The mean nearest-neighbour distance of TiNi2Sn (Heusler) should come to 2.5665 Å, within 0.0020 Å. The question is which pressure achieves this, and LDA calculations in CP2K settle it. The calculations could be run only at 0, 2, 4, 6 and 8 GPa.

The search begins at 0 GPa, which gives 2.5846 Å. So far the value is too high. Physics tells us that pressure usually brings the atoms closer together. That points the search toward 4 GPa. The run there gives 2.5676 Å. It lies within the tolerance of the target. No further run is needed.